Among 9 crystals that contain magnesium, we look for one with a band gap of 1.2 eV, to within 0.1 eV. Candidates are calculated one after another with PBE+U in VASP. Before these calculations, all structures were relaxed with a different method, PBEsol. Known values of the mean atomic mass for the candidates are listed here.

| candidate | structure | mean atomic mass (u) |
|---|---|---|
| CaMgSc4Se8 | F-43m | 62.57 |
| Mg2Zn3CdO6 | P3m1 | 37.76 |
| Mg3Zn2O5 | C2/m | 28.37 |
| MgZnCu2O4 | Pmmm | 35.10 |
| Mg2SeSO8 | Amm2 | 23.97 |
| MgZn2O3 | Imm2 | 33.84 |
| MgSc4CdSe8 | F-43m | 67.74 |
| MgSc4MnSe8 | F-43m | 63.63 |
| MgZn3O4 | I-42m | 35.56 |

Guide for the search: in earlier results for crystals that contain magnesium, a higher mean atomic mass mostly came with a smaller band gap.

1. For the first candidate, Mg3Zn2O5, the result is 3.3 eV.
2. Too high, so we move to a higher mean atomic mass. For CaMgSc4Se8, with 62.57 u, the result is 1.5 eV.
3. This is too high, so the next candidate has a higher mean atomic mass: MgSc4CdSe8, at 67.74 u. It gives 0.7 eV.
4. Linear estimate for the mean atomic mass: about 64.51 u. The nearest remaining candidate, MgSc4MnSe8 at 63.63 u, gives 0.8 eV.

Outcome of the search: no crystal found. The guiding rule, applied to the data collected, narrows the mean atomic mass of the wanted crystal to the range from 62.57 u to 63.63 u. No candidate left untried has a mean atomic mass inside it. Closest so far: CaMgSc4Se8, at 1.5 eV.